**Selecting a crystal by volume per atom from among crystals of space group Amm2**

Among 11 crystals of space group Amm2, we look for one whose volume per atom lies within 0.600 Å³ of 16.932 Å³. The calculations use UPET at the PET-OMat-S level, one candidate at a time. The candidates, with their known values of mean atomic mass, are as follows.

| candidate | mean atomic mass (u) |
|---|---|
| Ru3CN2 | 57 |
| Sc5ZrGaTe2 | 71 |
| TaNb4W2Mo3 | 121 |
| KScZr2O6 | 36 |
| LaNbCoAu | 122 |
| Ti3Co2NiSi3 | 45 |
| Ga3InSb2As2 | 90 |
| TiAl3NiPt | 64 |
| GePN3 | 29 |
| Cd3CoSe4 | 89 |
| La2Ni4Si3Ge | 67 |

Earlier results for crystals of space group Amm2 show that those with a higher mean atomic mass mostly have a larger volume per atom, and this guides the choice of the next candidate.

1. The first candidate is GePN3, with a calculated volume per atom of 12.076 Å³.
2. As the value falls short of the target, a crystal with a higher mean atomic mass is chosen next. This is Ru3CN2, at 57 u, and the result is 10.821 Å³.
3. The rule of thumb fails for Ru3CN2, whose result lies further from the target. The mean atomic mass alone does not decide the outcome, and the search carries on. Since the value is too low, Ga3InSb2As2 is tried next because of its higher mean atomic mass of 90 u. Its result is 28.416 Å³.
4. A linear estimate from the last two results suggests a mean atomic mass of roughly 68 u. The nearest remaining candidate is La2Ni4Si3Ge, at 67 u, which yields 16.634 Å³.

With this result inside the tolerance, the crystal sought has been found.